## Selecting from crystals that contain calcium by Young's modulus

We look for a crystal among 13 crystals that contain calcium with a Young's modulus of 155.88 GPa, to within 8.00 GPa. Each candidate is calculated separately, using PBEsol in the unnamed code.

Earlier calculations have already provided the formation energy of these candidates. They are listed here.

```
candidate,structure,formation energy (eV/atom)
CaCuAuSn2,P2/m,-0.43
BaSr2CaSb2O,I4mm,-1.61
Ca2MgSe3,Cc,-1.54
Ca3La3CdPb,R-3m,-0.22
Ba2CaNb4PbO12,I4/mmm,-2.70
CaRuO3,Cmcm,-1.89
Ca2LaRuO6,R-3,-2.43
CaMg5N4,C2,-0.77
Ca2TiMn2O8,C2/m,-2.57
SrCaSn2O6,Fm-3m,-2.21
CaTi2SnO6,P4/mmm,-2.73
CaPbCl4,R-3m,-1.82
Ca6AuSiN2,Fm-3m,-0.75
```

For crystals that contain calcium, earlier results suggest that the Young's modulus is mostly lower when the formation energy is higher. The choice of candidates follows this trend.

For the first candidate, BaSr2CaSb2O, the calculation gives 58.89 GPa. The result is below the target. We move to a crystal with a lower formation energy, Ba2CaNb4PbO12 at -2.70 eV/atom, and obtain 190.53 GPa. The linear estimate from the last two results is a formation energy of about -2.41 eV/atom. We take Ca2LaRuO6, the nearest candidate left with -2.43 eV/atom, and obtain 147.04 GPa. Fitting a straight line to the last two results places the target at a formation energy of about -2.48 eV/atom. Ca2TiMn2O8, at -2.57 eV/atom, is the closest of those left, and its result is 161.36 GPa. Its result is within the tolerance, so the search stops here with this crystal as the answer.